### Finding the number of layers that gives SnS2 (P6_3mc) a chosen band gap

My aim was to find the number of layers for which the band gap of SnS2 (P6_3mc) comes to 2.12 eV with an accuracy of 0.02 eV. I did this with HSE06@PBE in GPAW 26.7.0. For the geometry of each crystal I used structures relaxed earlier with PBE+D3(BJ). I could only run the calculations at 1, 2, 3 and 5 layers.

I began with a run at 5 layers, which gave 2.00 eV. The starting setting was already at the limit of the range, and the value was too low, so only one direction was left to search. The run with 2 layers gave 2.24 eV.

Since the results at 2 layers and 5 layers were on either side of the target, my next run was at 3 layers, in between. The result was 2.12 eV. Since this lies within the tolerance, I took it as the final result and stopped.